Among 16 crystals that contain germanium, we look for one whose minimum direct gap equals 4.24 eV, within 0.20 eV, calculating one candidate after another with HSE06@PBE in GPAW. All calculations use structures relaxed beforehand with PBEsol.

The table below lists the known mean atomic mass for every candidate.

<table>
<tr><th>candidate</th><th>structure</th><th>mean atomic mass (u)</th></tr>
<tr><td>Cs2Ge2I3Cl3</td><td>P-4m2</td><td>89.8</td></tr>
<tr><td>Si5GeN8</td><td>Pm</td><td>23.2</td></tr>
<tr><td>GeSnSeS</td><td>Pmc2_1</td><td>75.6</td></tr>
<tr><td>MgZnGeSnO6</td><td>R3</td><td>37.7</td></tr>
<tr><td>MgZnGeO4</td><td>Imma</td><td>32.3</td></tr>
<tr><td>SiGeO4</td><td>P321</td><td>27.5</td></tr>
<tr><td>HfSiGe4N8</td><td>R3m</td><td>43.5</td></tr>
<tr><td>HfSi2Ge3N8</td><td>Pm</td><td>40.3</td></tr>
<tr><td>Ge2SiN4</td><td>R3m</td><td>32.8</td></tr>
<tr><td>Ag2GeO2</td><td>C2/c</td><td>64.1</td></tr>
<tr><td>Ge2SnN4</td><td>P2_1/m</td><td>45.7</td></tr>
<tr><td>GeSn2N4</td><td>R3m</td><td>52.3</td></tr>
<tr><td>ZrHf2Si2GeN8</td><td>C2</td><td>49.2</td></tr>
<tr><td>Si2GeSnO8</td><td>P2/m</td><td>31.3</td></tr>
<tr><td>Li4Hg2SiGeO8</td><td>Pm</td><td>41.1</td></tr>
<tr><td>SiGe2CN4O2</td><td>P1</td><td>27.3</td></tr>
</table>

Among crystals that contain germanium, a higher mean atomic mass mostly goes with a smaller minimum direct gap, according to earlier results. The search uses this to choose among the candidates. First, we calculate MgZnGeO4 and obtain 3.86 eV. Since the value is too low, the next choice is SiGeO4, with a lower mean atomic mass of 27.5 u. The calculation returns 5.57 eV. A straight line through the last two results puts the target at a mean atomic mass of about 31.2 u. Of the remaining candidates, Si2GeSnO8 comes nearest (31.3 u) and gives 4.39 eV. This crystal is the one the search looks for, so the search ends here.